Searching crystals that contain tin for a given formation energy

The question here is which of 9 crystals that contain tin reaches a formation energy of -1.24 eV/atom, within 0.09 eV/atom. Candidates are calculated one after the other with SevenNet-0, using SevenNet.

For each candidate, the mean nearest-neighbour distance is already known from previous calculations. These values are listed below.

| candidate | structure | mean nearest-neighbour distance (Å) |
|---|---|---|
| CoSn | P6/mmm | 2.62 |
| Si6GeSnO16 | C2/m | 1.81 |
| Mg4SiSnO8 | C2/m | 1.92 |
| Ni2Sn | P6_3/mmc | 2.53 |
| CdSi2SnO6 | C2/c | 1.77 |
| TaSn2BiO6 | R-3 | 2.13 |
| Hf2Ni2Sn | P4/mbm | 2.64 |
| MgZnSn2O6 | Pmc2_1 | 2.05 |
| Sn4As3P | Pm-3m | 2.89 |

Earlier results for crystals that contain tin show that those with a larger mean nearest-neighbour distance mostly have a higher formation energy. This guides the choice of candidates.

The search begins with MgZnSn2O6, which gives -1.79 eV/atom.

That is below the target. The next candidate therefore has a larger mean nearest-neighbour distance: TaSn2BiO6, at 2.13 Å, which gives -1.74 eV/atom.

The last result is too low, so a crystal with a larger mean nearest-neighbour distance is next: Ni2Sn, whose mean nearest-neighbour distance is 2.53 Å. It gives -0.16 eV/atom.

The closest result in this search was -1.74 eV/atom, for TaSn2BiO6. According to the results and the rule used to choose candidates, the wanted crystal would need a mean nearest-neighbour distance between 2.13 Å and 2.53 Å. Among the candidates not yet tried, none lies in that range, so the search closes without a match.